## Films that contain aluminium: finding a crystal by its ionisation energy

We have 8 films that contain aluminium. We want one whose ionisation energy is 5.169 eV, give or take 0.040 eV. Candidates are calculated one by one with PBEsol+D3 in GPAW. Before these calculations, each crystal structure had been relaxed with r2SCAN. Each candidate's band gap is already known from earlier work. Here they are.

| candidate | crystal structure | film | band gap (eV) |
|---|---|---|---|
| Al2GaN3(11-20) | P-3m1 | 7.3 Å | 0.26 |
| AlP(10-10) | wurtzite | 10.0 Å | 1.76 |
| InAlSb2(11-20) | R3m | 9.0 Å | 0.87 |
| Al2GaAs3(11-20) | P3m1 | 8.0 Å | 1.12 |
| Al2InBP4(11-20) | P3m1 | 9.4 Å | 0.92 |
| AlSb(110) | zinc blende | 13.2 Å | 0.70 |
| AlN(10-10) | wurtzite | 16.2 Å | 2.81 |
| GaAlN2(010) | Cm | 7.9 Å | 2.22 |

In films that contain aluminium, band gap and ionisation energy mostly move together. Those with a larger band gap tend to have a higher ionisation energy. We choose with this in mind.

The first candidate is Al2GaN3(11-20). Its ionisation energy comes out at 4.598 eV. Too low. The next candidate should have a larger band gap. We take Al2GaAs3(11-20) (1.12 eV), which gives 5.174 eV. The search ends here. This crystal is the one.